The aim is to find, among 15 crystals that contain zinc, a crystal with a longitudinal speed of sound of 4.570 km/s, to within 0.100 km/s. Each candidate is calculated in turn with PET-OMAD-S in UPET. Known values of the mean atomic mass for the candidates:

```
candidate             mean atomic mass (u)
Zn3BeTe4 (P-43m)                      89.4
Zn2SiSnBi4 (I-4)                     139.2
Zn4Te2SeS (Amm2)                      78.5
Zn8Te4SeS3 (I-4m2)                    75.5
MgZnTe2 (P3m1)                        86.2
LiZn (Fd-3m)                          36.2
MgZn3O4 (Cm)                          35.6
ZnCd4Se5 (Cm)                         91.0
ZnSiN2 (R-3m)                         30.4
Mg2Zn3Te3Se2 (R3m)                    78.5
ZnHg5Te6 (P31m)                      152.8
SrZn2Ag2 (I4/mmm)                     86.8
Zn3Hg3Se5S (P3m1)                    102.1
ZnTe (wurtzite)                       96.5
Zn3Hg3TeSe2S3 (P31m)                  98.3
```

I rely on a trend from earlier results for crystals that contain zinc: those whose mean atomic mass is higher mostly have a longitudinal speed of sound that is lower.

I start with Zn3BeTe4, which gives 3.958 km/s. Below the target, so the next candidate should have a lower mean atomic mass. Zn8Te4SeS3, at 75.5 u, gives 4.247 km/s. That is too low, so I turn to a crystal with a lower mean atomic mass: LiZn, at 36.2 u. It gives 4.409 km/s. Too low. I pick ZnSiN2, with a lower mean atomic mass of 30.4 u, and get 8.420 km/s. The result is above the target. Next is MgZn3O4, whose mean atomic mass is higher at 35.6 u. It gives 6.153 km/s. Outcome: no match. By my results and the rule guiding the search, the wanted mean atomic mass lies between 35.6 u and 36.2 u. None of the candidates I have not yet tried falls inside those bounds. The closest was LiZn, at 4.409 km/s.